The task is to determine the biaxial strain in the (0001) plane that brings the minimum direct gap of GaSe (R3m) to 0.30 eV ± 0.03 eV, by calculations with optB88-vdW in SIESTA. Runs can be performed at -2, -1, 0 and +1 % and at no other settings.

The search begins at 0 %, which gives 0.50 eV. The result lies above the target. To learn which way to move, a second run is made at -2 %. It gives 0.97 eV. The last two runs, joined by a straight line, meet the target near +0.9 %. Of the available settings, +1 % is closest. It gives 0.28 eV. The target was 0.30 eV. This result is within the tolerance, so no further run is needed.